For NaBr (rock salt), we search for the pressure that gives a volume per atom of 24.1 Å³ within 0.2 Å³, calculating each setting with PET-OMAD-S in UPET. Keep in mind that calculations are available only at 0, 2, 4 and 6 GPa, so the answer has to be one of these settings.

Starting at 0 GPa, we find 26.1 Å³.

So far the result is too high. Recall that pressure lowers the volume per atom. Following that, we try 2 GPa next and obtain 24.1 Å³.

That is close enough to the target of 24.1 Å³, and the search ends after two runs.